The search covers 9 films that contain lead. Target: an electron affinity of 2.1 eV, tolerance 0.1 eV. Each candidate is calculated separately with HSE06@PBE in GPAW. Structural relaxation was done separately, with PBEsol, prior to these calculations.

For each candidate, band gap is already available from earlier calculations:

\begin{tabular}{lrrr}
\hline
candidate & crystal structure & film & band gap (eV) \\
\hline
PbF2(111) & fluorite & 10.2 Å & 5.6 \\
Sn3PbO8(010) & Cmmm & 10.3 Å & 1.4 \\
PbI2(001) & rutile & 11.8 Å & 2.5 \\
CdPb3Te4(100) & C2/m & 21.9 Å & 0.9 \\
CdPbO2(010) & P2\_1/m & 6.0 Å & 3.1 \\
Sn2PbO3(010) & P2\_1/m & 5.9 Å & 1.6 \\
Pb5SeS4(010) & Immm & 8.9 Å & 1.3 \\
Pb5TeS4(110) & I4/m & 20.1 Å & 1.0 \\
CaPbS2(11-20) & R-3m & 8.1 Å & 2.6 \\
\hline
\end{tabular}

For films that contain lead, earlier results show that those with a larger band gap mostly have a smaller electron affinity. The next candidate is chosen on this basis.

Starting with PbI2(001), the calculated electron affinity is 3.7 eV. Since the value exceeds the target, CdPbO2(010) is chosen next for its larger band gap of 3.1 eV. Result: 2.8 eV. The last value is too high. Moving to a larger band gap, the next candidate is PbF2(111), with 5.6 eV. It gives 2.1 eV. This is the crystal sought, and the search ends.